**Target electron mean free path at 300 K in crystals with the cubic Laves structure**

The question is which of 10 crystals with the cubic Laves structure reaches an electron mean free path at 300 K of 8.36 nm, with a tolerance of 0.20 nm. Candidates are calculated individually with PBEsol in the unnamed plane-wave code.

For each candidate, the Drude plasma energy from earlier calculations is given below.

| candidate | Drude plasma energy (eV) |
|---|---|
| YAl2 | 3.50 |
| TaV2 | 3.45 |
| YIr2 | 2.47 |
| CaNi2 | 3.25 |
| ZrW2 | 4.68 |
| LaMg2 | 3.51 |
| LaAl2 | 3.73 |
| V2Mo | 4.39 |
| CaPt2 | 4.81 |
| TaNb2 | 4.36 |

Among crystals with the cubic Laves structure, a higher Drude plasma energy has mostly gone with a longer electron mean free path at 300 K in earlier results. The choice of candidates follows this trend. LaMg2 is calculated first and gives 2.73 nm. The value falls short of the target, so the search moves to a higher Drude plasma energy. ZrW2, at 4.68 eV, gives 14.01 nm. Fitting a straight line to the last two points gives a target Drude plasma energy near 4.09 eV. TaNb2, with 4.36 eV, is the nearest candidate left and gives 5.72 nm. On a linear estimate, the target corresponds to a Drude plasma energy of about 4.46 eV. Among the candidates not yet tried, V2Mo is closest with 4.39 eV. Its result is 6.57 nm. No remaining candidate has a Drude plasma energy between 4.39 eV and 4.68 eV, which is where the results and the search rule place the wanted crystal. The search therefore ends without a match after four runs. Of the crystals computed, V2Mo came closest, with 6.57 nm.